### Finding a crystal with a chosen band gap among crystals that contain gallium

Which of 12 crystals that contain gallium has a band gap of 1.810 eV, within 0.200 eV? To find out, we calculate the band gap of one candidate after another with HSE06 in VASP. The geometries were taken from an earlier relaxation with LDA. Each candidate's mean atomic mass, which is known beforehand, is given below.

```
candidate       structure  mean atomic mass (u)
GaIn3P4             P-43m                  67.3
GaAlAs2               R3m                  61.6
Ba2GaInO4F2        I4/mmm                  56.1
GaCuO2               P3m1                  41.3
GaTlSe2            I4/mcm                 108.0
La2GaInO6             R-3                  55.8
AlGaIn4As6           P3m1                  83.8
Ga3In2AuSb6          P3m1                 113.9
La2AlGaO6             R-3                  47.1
Al2Ga3Sb3As2          R3m                  77.8
GaInBiAs             P3m1                 117.1
ScAl6Ga3In2P12         P1                  42.4
```

Since earlier results for crystals that contain gallium show that a higher mean atomic mass mostly goes with a smaller band gap, the mean atomic mass serves as a guide in this search.

The first candidate is AlGaIn4As6, and its band gap comes out as 0.763 eV.

The result lies below the target. We therefore move to a lower mean atomic mass and calculate GaIn3P4 (67.3 u), which yields 1.878 eV.

Since this is within the tolerance of the target, no further crystals need to be examined.